**Finding the biaxial strain in the (001) plane at which Ga2SbP (P-4m2) has the wanted maximum zone-centre phonon frequency without LO shift**

For Ga2SbP (P-4m2), the task is to tune the biaxial strain in the (001) plane until the maximum zone-centre phonon frequency without LO shift is 316 cm⁻¹, within 1 cm⁻¹. Each setting is calculated with PBEsol in VASP. We can run the calculation at 0, +1, +2 and +3 %, but not at settings between these values.

The search begins at 0 %, with a result of 321 cm⁻¹. The first run already used the setting at the end of the range, and its value came out too high. Only settings on one side remain, so the next run used +2 %, which gave 310 cm⁻¹. From a linear estimate through the last two points, the target lies near +0.9 %. We ran the closest available setting, +1 %, and obtained 316 cm⁻¹. That meets the target of 316 cm⁻¹ within the tolerance, which ends the search after three runs.